Share of Si replaced by Ge needed for a given band gap in SiO2 (P4_12_12)

Calculations with LDA, run in Quantum ESPRESSO 7.5, were used to find the share of Si replaced by Ge that brings the band gap of SiO2 (P4_12_12) to 4.241 eV, allowing a deviation of 0.100 eV. Atomic positions and cells were taken from a prior relaxation with PBEsol. For this question the available runs cover 0, 25, 50, 75 and 100 % only.

The opening run is made at 25 % and comes out at 4.660 eV. The value lies above the target. With only one point it is unclear in which direction to move, so the next run is at 50 %. It gives 4.250 eV. The value is close enough to the target of 4.241 eV, which ends the search after two runs.